Among 11 crystals that contain beryllium, a volume per atom of 12.219 Å³ (tolerance 1.000 Å³) is sought. Each candidate is calculated in turn with r2SCAN+rVV10 using the unnamed plane-wave code. For all candidates, the mean atomic mass is known beforehand:

```
candidate   structure  mean atomic mass (u)
BeCdTeSe         P3m1                 82.00
ZnBe3O4         I-42m                 19.55
Be3CoO4         I-42m                 18.75
BeNi        CsCl type                 33.85
La2BeSb2Te      P-6m2                109.66
Be2PtRu        P4/mmm                 78.54
Be4Te3O         P-43m                 54.36
La2BeSb2S       P-6m2                 93.74
BeC2           rutile                 11.01
BePbS2         I4/mcm                 70.08
Be4Se3O         P-43m                 36.12
```

In earlier results for crystals that contain beryllium, the volume per atom is mostly larger when the mean atomic mass is higher. This is used to choose the next candidate.

1. Starting with BePbS2 gives a volume per atom of 19.048 Å³.
2. To bring the value down, Be4Te3O is taken next, with a lower mean atomic mass of 54.36 u. It gives 17.555 Å³.
3. Too high. The next choice is Be4Se3O, whose mean atomic mass is lower at 36.12 u. It yields 14.015 Å³.
4. A straight line through the last two results puts the target at a mean atomic mass of about 26.87 u. Of the remaining candidates, BeNi comes nearest, with 33.85 u. It gives 8.615 Å³.

The search stops here with no match. For the mean atomic mass, the results so far and the search rule give a range of 33.85 u to 36.12 u, which contains no untried candidate. In total, four runs were made, and the closest was Be4Se3O with 14.015 Å³.